This section looks for the number of layers that brings the minimum direct gap of WMoS4 (Pmma) to 2.81 eV within 0.02 eV. Each run is a PBE0@PBE calculation in GPAW. Structure relaxation was done beforehand, using PBE+D3(BJ). Runs can only be done at the following settings: 1, 2, 3 and 4 layers.

We start at 4 layers and get 2.75 eV.
The first run used the setting at one end of the range, and its result was too low. That leaves only the settings on one side, so the next run uses 3 layers, which gives 2.80 eV.
That falls within the tolerance, so the search is finished.